The aim is to establish the biaxial strain in the (001) plane for which the volume per atom of NbWMo (Fmm2) lies within 0.03 Å³ of 16.71 Å³. To this end, runs at several settings were made with PBEsol in VASP. Only the settings 0, +1.2, +2.4 and +3.6 % are accessible to calculation.

At 0 %, the starting point, the result is 16.09 Å³. The next run uses +2.4 % and gives 16.51 Å³. This setting was chosen because the value so far was too low, and stretching a crystal usually gives it more volume. A straight line through the last two runs reaches the target at about +3.5 %. The nearest available setting is +3.6 %, which gives 16.71 Å³. It agrees with the target of 16.71 Å³ within the tolerance, which concludes the search.